### Screening crystals that contain antimony by transverse speed of sound

This search asks which of 9 crystals that contain antimony has a transverse speed of sound of 2.013 km/s to within 0.040 km/s. Candidates are calculated one by one with PBEsol, using VASP. The table below lists the volume per atom of each candidate, taken from earlier calculations.

| candidate | structure | volume per atom (Å³) |
|---|---|---|
| Al2In2SbAs3 | Amm2 | 26.9 |
| Al4SbAs3 | R3m | 24.4 |
| AlGa3SbP3 | P3m1 | 22.2 |
| Mg6Sb3As | Cm | 24.6 |
| Al3GaSb2As2 | Pmm2 | 25.9 |
| In4Sb3N | P-43m | 28.8 |
| LiSbTe2 | R-3m | 27.4 |
| Ir7Sb | Fm-3m | 14.7 |
| AlIn2SbAs2 | P3m1 | 28.4 |

Among crystals that contain antimony, a larger volume per atom has in earlier results mostly gone with a lower transverse speed of sound, and we use this to pick the next candidate. The first candidate is In4Sb3N, and its transverse speed of sound comes out as 1.185 km/s. Too low, so we pick a smaller volume per atom. For AlGa3SbP3, with 22.2 Å³, we get 2.925 km/s. Linear estimation from the last two results points to a volume per atom of about 25.7 Å³. Next is Al3GaSb2As2, closest at 25.9 Å³, giving 2.785 km/s. We need a lower value, so we choose AlIn2SbAs2 with its larger volume per atom of 28.4 Å³. It gives 2.215 km/s. We did not find the crystal we were looking for. The results and the guiding rule narrow the volume per atom down to the range from 28.4 Å³ to 28.8 Å³, yet no untried candidate on our list sits inside it. Of everything computed, AlIn2SbAs2's value of 2.215 km/s came closest.